Which strain along [100] under uniaxial stress gives YNbO4 (C2/c) the volume per atom we want

For YNbO4 (C2/c), I look for the strain along [100] under uniaxial stress at which the volume per atom comes to 12.02 Å³, within 0.01 Å³, using PBEsol in Quantum ESPRESSO. The available runs cover -2.4, -1.6, -0.8 and 0 %, with nothing in between.

I start at 0 % and get 12.08 Å³. So far the value comes out too high. I choose -0.8 % next because stretching a crystal usually gives it more volume, and it gives 12.05 Å³. Drawing a straight line through the last two results, I expect the target near -1.60 %. I run the nearest available setting, -1.6 %, and get 12.02 Å³. This lies within the tolerance, so I stop the search.